At which share of P replaced by As does the volume per atom of AlP (zinc blende) reach 22.2 Å³, within 0.1 Å³? This is answered here by calculations with PET-OMat-S in UPET 0.3.1. Keep in mind that runs exist only for 0, 25, 50, 75 and 100 %, so the answer must be one of these settings.

A first calculation at 100 % yields 23.6 Å³. The search began at one boundary of the settings, where the value proved too high. Moving to the only side left, it tries 50 % and finds 22.2 Å³. At 50 % the result, 22.2 Å³, lies close enough to 22.2 Å³, and the search ends after two runs.